At which biaxial strain in the (001) plane does the band gap of ZrTiO4 (I-4m2) come to 3.48 eV, within 0.01 eV? Calculations with HSE06 in VASP are used to answer this. The crystal structures had been relaxed with PBE before these calculations. The available settings were limited to -1.6, -0.8, 0, +0.8 and +1.6 %.

The first run, at 0 %, gives 3.61 eV. A second run at -1.6 % is needed, because the value is too high and one point alone does not show the direction. It gives 3.76 eV.

According to a straight line through the two latest runs, the target should be met near +1.39 %. The nearest setting, +1.6 %, gives 3.48 eV. With this value inside the tolerance, the search stops after three runs.

In the table below, the runs described so far are listed in the order in which they were carried out.

```
strain (%)  band gap (eV)
0                    3.61
-1.6                 3.76
1.6                  3.48
```